### Screening crystals of three elements by elastic constant C33

To find which of 13 crystals of three elements has an elastic constant C33 of 312.72 GPa, within 10.00 GPa, we run PET-OMat-S calculations in UPET on one candidate at a time.

From earlier calculations we already know the volume per atom for each candidate:

| candidate | structure | volume per atom (Å³) |
|---|---|---|
| CaSnS3 | R3m | 23.11 |
| Ga2Cu2Pt | R3m | 14.42 |
| LaNi3Sn2 | P6/mmm | 18.70 |
| TiAgPt2 | P4/mmm | 15.93 |
| Sc2AlN3 | I4/mmm | 10.67 |
| Co6Ni5Cu | P3m1 | 10.86 |
| Ni2CuMo | P-6m2 | 12.45 |
| FeCoSi | P-3m1 | 10.89 |
| TiWSi2 | R-3m | 16.11 |
| Ti2AlCo | P4/mmm | 14.74 |
| TaNb3Co8 | R3m | 12.64 |
| NaLiS2 | P6_3/mmc | 19.79 |
| Al2CO | R-3m | 10.15 |

Among crystals of three elements, a larger volume per atom mostly goes with a lower elastic constant C33, according to earlier results. This helps us choose.

Candidate one is LaNi3Sn2, and its elastic constant C33 is 207.14 GPa. This lies below the target. A crystal with a smaller volume per atom comes next, namely Ti2AlCo (14.74 Å³), and the result is 154.09 GPa. Ti2AlCo does not follow the rule of thumb, since its result is further from the target. So volume per atom is only a rough guide, and the search continues. Since the value is too low, the next candidate has a smaller volume per atom: Al2CO with 10.15 Å³, giving 385.69 GPa. Draw a straight line through the last two results: it reaches the target at a volume per atom of about 11.60 Å³. Among those left, FeCoSi with 10.89 Å³ is nearest. Its result is 356.94 GPa. Too high. We pick a crystal with a larger volume per atom, Ni2CuMo (12.45 Å³), and get 309.99 GPa. So this is the crystal we wanted, found after five runs.